The search is for a crystal among 14 films that contain yttrium whose minimum direct gap is 3.30 eV, within 0.20 eV. Candidates are calculated one at a time with r2SCAN+rVV10 in the unnamed plane-wave code.

Previous calculations provide the mean nearest-neighbour distance for all candidates.

```json
[
  {"candidate": "Y2ZnNiO6(11-20)", "crystal structure": "R-3", "film": "10.9 Å", "mean nearest-neighbour distance (Å)": 1.94},
  {"candidate": "LaY3O6(11-20)", "crystal structure": "P3m1", "film": "7.4 Å", "mean nearest-neighbour distance (Å)": 2.20},
  {"candidate": "YScIn2N4(11-20)", "crystal structure": "–", "film": "7 Å, Y at the surface", "mean nearest-neighbour distance (Å)": 2.10},
  {"candidate": "Y2ScGaN4(11-20)", "crystal structure": "R3m", "film": "4.9 Å", "mean nearest-neighbour distance (Å)": 2.10},
  {"candidate": "YPO4(110)", "crystal structure": "I4_1/amd", "film": "7.3 Å", "mean nearest-neighbour distance (Å)": 1.67},
  {"candidate": "LaY4N5(11-20)", "crystal structure": "R-3m", "film": "7.0 Å", "mean nearest-neighbour distance (Å)": 2.24},
  {"candidate": "Ba2YNbO6(110)", "crystal structure": "Fm-3m", "film": "12.0 Å", "mean nearest-neighbour distance (Å)": 2.15},
  {"candidate": "YPtSb(110)", "crystal structure": "half-Heusler", "film": "4.6 Å", "mean nearest-neighbour distance (Å)": 2.68},
  {"candidate": "YSc2In2N5(010)", "crystal structure": "Imm2", "film": "9.2 Å", "mean nearest-neighbour distance (Å)": 2.26},
  {"candidate": "Y2O3(0001)", "crystal structure": "R-3c", "film": "5.1 Å", "mean nearest-neighbour distance (Å)": 2.10},
  {"candidate": "YVO4(101)", "crystal structure": "I4_1/a", "film": "13.7 Å", "mean nearest-neighbour distance (Å)": 1.80},
  {"candidate": "YTaO4(110)", "crystal structure": "C2/c", "film": "9.5 Å", "mean nearest-neighbour distance (Å)": 1.95},
  {"candidate": "Y2Si2O7(110)", "crystal structure": "C2/m", "film": "10.7 Å", "mean nearest-neighbour distance (Å)": 1.73},
  {"candidate": "YScInN3(110)", "crystal structure": "I4mm", "film": "9.4 Å", "mean nearest-neighbour distance (Å)": 2.24}
]
```

Earlier results for films that contain yttrium show that those with a larger mean nearest-neighbour distance mostly have a smaller minimum direct gap. This relation guides the choice among the candidates. Ba2YNbO6(110) is taken first, with a result of 2.84 eV. The value falls short of the target, so the search moves to a smaller mean nearest-neighbour distance, taking YScIn2N4(11-20) (2.10 Å). Its result is 1.49 eV. With YScIn2N4(11-20), the value moved away from the target instead of toward it. Evidently the mean nearest-neighbour distance is not the only factor, and the search goes on. To raise the value, a crystal with a smaller mean nearest-neighbour distance is needed. YVO4(101), with 1.80 Å, gives 3.33 eV. The result agrees with 3.30 eV within the tolerance, which identifies this crystal as the one sought.